**Search for a target density among crystals that contain sulfur**

Which of 10 crystals that contain sulfur comes to a density of 5.81 g/cm³, within 0.10 g/cm³, was determined through successive PBE calculations in CP2K, one candidate per run. The mean atomic mass of each candidate is already known and is listed in the following table.

| candidate | mean atomic mass (u) |
|---|---|
| MgScS2I (I-4m2) | 52.1 |
| Cd5SeS4 (C2/m) | 76.9 |
| CdPbS2 (P3m1) | 95.9 |
| Ba3Sr3Pb2SO (I-42m) | 113.7 |
| MgZn2Cd2S5 (C2/m) | 54.0 |
| K2Al2SO3 (R-3m) | 26.5 |
| Rb2LaLuS4 (C2/m) | 76.6 |
| CaMg2CdS4 (Cm) | 41.2 |
| Zn3CdS4 (P-43m) | 54.6 |
| WSO2 (P4/mmm) | 62.0 |

In earlier results for crystals that contain sulfur, the mean atomic mass and the density mostly rise together, and this relation guided which candidate came next.

1. For Zn3CdS4, the first crystal calculated, the density is 4.20 g/cm³.
2. The result lies below the target, and the search moves to a higher mean atomic mass. For Cd5SeS4 (76.9 u) the calculation yields 5.87 g/cm³.

Its result meets the target of 5.81 g/cm³ within the tolerance, which identifies it as the crystal sought.